**Search among films that contain sulfur for a given minimum direct gap**

Target: a minimum direct gap of 2.141 eV, within 0.070 eV, among 12 films that contain sulfur. Each candidate is calculated in turn with PBE in Quantum ESPRESSO. Earlier calculations give the following values of mean nearest-neighbour distance for the candidates.

| candidate | crystal structure | film | mean nearest-neighbour distance (Å) |
|---|---|---|---|
| Zn3TeSeS(010) | Cm | 4.1 Å | 2.357 |
| Ca2Zn2SeS3(11-20) | P3m1 | 4.2 Å | 2.427 |
| Cd3Se2S(100) | I-4m2 | 6.5 Å | 2.578 |
| La2SO2(11-20) | P-3m1 | 6.1 Å | 2.444 |
| GaCuS2(11-20) | P3m1 | 3.8 Å | 2.216 |
| ZnCd2Se2S(010) | Cm | 8.4 Å | 2.438 |
| Y4CdAs4S(11-20) | R3m | 9.0 Å | 2.682 |
| Ba2ScTaS6(11-20) | R-3 | 14.1 Å | 2.532 |
| Zn2Cd3Se3S2(010) | Cm | 4.2 Å | 2.391 |
| BaS2(100) | Cmmm | 4.3 Å | 2.411 |
| PbSnS2(110) | Pmc2_1 | 11.9 Å | 2.679 |
| SnS2(110) | Fd-3m | 10.5 Å | 2.551 |

Earlier results for films that contain sulfur show that those with a larger mean nearest-neighbour distance mostly have a smaller minimum direct gap. This was used to guide the choice.

1. The search starts with Zn3TeSeS(010), for which a minimum direct gap of 2.532 eV is obtained.
2. The result is too high, so a crystal with a larger mean nearest-neighbour distance is taken next: ZnCd2Se2S(010), with 2.438 Å. It gives 1.574 eV.
3. From a straight line through the two latest results, a mean nearest-neighbour distance of about 2.390 Å is expected to meet the target. Zn2Cd3Se3S2(010), with 2.391 Å, is nearest among the remaining ones. Result: 2.137 eV.

The target of 2.141 eV is met by this crystal. The search is complete after three runs.